To find which of 11 crystals of space group R-3m reaches a band gap of 2.1 eV (within 0.2 eV), I calculated candidates one after the other using PBE+D3(BJ) in SIESTA 5.4.2. The table below collects the formation energy of the candidates from earlier calculations.

| candidate | formation energy (eV/atom) |
|---|---|
| MgZnO2 | −2.20 |
| RbLaCl4 | −2.55 |
| Ag2BrCl | −0.52 |
| LiGaF4 | −2.82 |
| MgGeN2 | −0.62 |
| MgCdO2 | −2.10 |
| ZnBi2Se4 | −0.43 |
| CaPbF4 | −3.26 |
| ZnSiN2 | −0.73 |
| Sb2Te2Se | −0.21 |
| LiAgCl2 | −1.32 |

Earlier results for crystals of space group R-3m show that those with a higher formation energy mostly have a smaller band gap, so I used that to guide the choice.

Starting with CaPbF4, I got a band gap of 4.7 eV. Too high, so I picked LiAgCl2, whose formation energy of −1.32 eV/atom is higher. Its result was 2.7 eV. Drawing a straight line through the last two points suggests a formation energy of roughly −0.74 eV/atom. The closest remaining candidate is ZnSiN2, at −0.73 eV/atom, which gave 2.4 eV. To bring the value down, I chose Ag2BrCl, with a higher formation energy of −0.52 eV/atom, and it gave 1.0 eV. The last two results, joined by a straight line, point to a formation energy of about −0.69 eV/atom. Among those left, MgGeN2 is closest with −0.62 eV/atom. Its result was 2.1 eV. Since this is within the tolerance, this crystal is the answer, found after five runs.